### Locating the pressure at which Cu6Pt (R-3m) attains a given lattice parameter a

The aim was to find the pressure for which Cu6Pt (R-3m) has a lattice parameter a of 2.5915 Å, to a tolerance of 0.0020 Å. Calculations were carried out with PBEsol in VASP. Runs are available at 0, 2.5, 5 and 10 GPa and at no other settings.

The first run was performed at 0 GPa and gave 2.6030 Å.

The value obtained so far was too high. Since pressure usually shortens the lattice parameters, the next run used 5 GPa, which gave 2.5821 Å.

From a linear estimate through the last two runs, the target should be reached at roughly 2.8 GPa. At 2.5 GPa, the closest accessible setting, the value was 2.5922 Å.

With this value inside the tolerance, the search was concluded.